I looked for a crystal among 10 crystals of space group P4/mmm that contain rhodium whose maximum zone-centre phonon frequency without LO shift is 399.79 cm⁻¹, allowing 9.00 cm⁻¹ either way, using r2SCAN in VASP 6.6.1 on one candidate at a time.

Each candidate is listed with its mean atomic mass, known beforehand.

| candidate | mean atomic mass (u) |
|---|---|
| Al3Rh | 46 |
| RhIr | 148 |
| Al2NiRh | 54 |
| Al2PtRh | 88 |
| In2Rh | 111 |
| RhW | 143 |
| Al2RhIr | 87 |
| Al2CoRh | 54 |
| Al4Ni3Rh | 48 |
| TaRh | 142 |

Among crystals of space group P4/mmm that contain rhodium, a higher mean atomic mass has mostly gone with a lower maximum zone-centre phonon frequency without LO shift in earlier results, so I let that guide which candidate to try.

My first calculation is for Al2CoRh. The result is 433.46 cm⁻¹.

To bring the value down I go to a higher mean atomic mass: Al2RhIr at 87 u gives 431.17 cm⁻¹.

Too high, so I move to a higher mean atomic mass and pick Al2PtRh (88 u). The result is 391.54 cm⁻¹.

This is the crystal I was looking for.